We searched for the strain along a shortest lattice vector under uniaxial stress at which the minimum direct gap of CdSnSe2 (single layer) equals 2.01 eV to within 0.01 eV. All runs used r2SCAN as implemented in GPAW. The accessible settings are restricted to 0, +0.75, +1.5 and +3 %.

The first run, at 0 %, gave 2.08 eV.

Starting at the limit of the range, the first run gave too high a value. The remaining settings all lie on one side of it. Of these, +0.75 % comes next. Its run gives 2.01 eV. This meets the tolerance. In total, the search required two runs.